Using GPAW with PBEsol, we vary the biaxial strain in its plane for YCl (single layer) until its density of states near the Fermi level comes to 1.787 states/eV per atom, within 0.020 states/eV per atom. Calculations can be done at -1.2, 0, +1.2 and +2.4 % only, which sets the resolution of the answer.

The search begins at 0 %, which gives 1.567 states/eV per atom. Too low, but a single run does not tell us the direction. At +2.4 % the result is 1.787 states/eV per atom. This is within the tolerance, so the search stops here.